I wanted to find the pressure at which MgZnSe2 (R3m) had a change in volume per atom of −4.752 %, to within 0.300 %, and ran PBEsol calculations in SIESTA to find it. I was limited to runs at 1.5, 3, 4.5 and 6 GPa, so no intermediate settings were tried.

The starting point was 1.5 GPa, and the run there gave −2.489 %.
The result from the first run, made at an end setting, was too high. Because no setting existed past that end, the search could only continue in one direction, and 3 GPa gave −4.783 %.
That was within the tolerance of the target, so the search stopped there.
Between the runs, an interpolation put the exact value of −4.752 % at around 2.98 GPa.